Among 11 crystals that contain hydrogen, we seek one with a formation energy of 0.474 eV/atom (within 0.090 eV/atom). Candidates are calculated singly, with r2SCAN+D3(BJ) in GPAW, until one meets this. The mean atomic mass is already known for every candidate and is listed in the table below.

```json
[
  {"candidate": "SiH (P-3m1)", "mean atomic mass (u)": 15},
  {"candidate": "Au5HI4 (I4/mmm)", "mean atomic mass (u)": 149},
  {"candidate": "MgH2O2 (P-3m1)", "mean atomic mass (u)": 12},
  {"candidate": "ZnAg2SiH8 (P3m1)", "mean atomic mass (u)": 26},
  {"candidate": "PbH9C3I (P2_1/m)", "mean atomic mass (u)": 27},
  {"candidate": "Na4H3F (Pm-3m)", "mean atomic mass (u)": 14},
  {"candidate": "ZnAu2SiH8 (P3m1)", "mean atomic mass (u)": 41},
  {"candidate": "CuSnH12N2O6 (P-1)", "mean atomic mass (u)": 14},
  {"candidate": "Ca2H2BrCl (P4mm)", "mean atomic mass (u)": 33},
  {"candidate": "Zn2PH (P-6m2)", "mean atomic mass (u)": 41},
  {"candidate": "K2ZnSiH8 (P3m1)", "mean atomic mass (u)": 15}
]
```

Earlier results for crystals that contain hydrogen show that those with a higher mean atomic mass mostly have a higher formation energy. This guides the choice of the next candidate.

We start with Na4H3F. Its formation energy is -0.979 eV/atom. The result is below the target. We therefore move to a higher mean atomic mass and take ZnAu2SiH8 (41 u), which gives 0.441 eV/atom. This meets the target: ZnAu2SiH8 gives 0.441 eV/atom, found after two runs.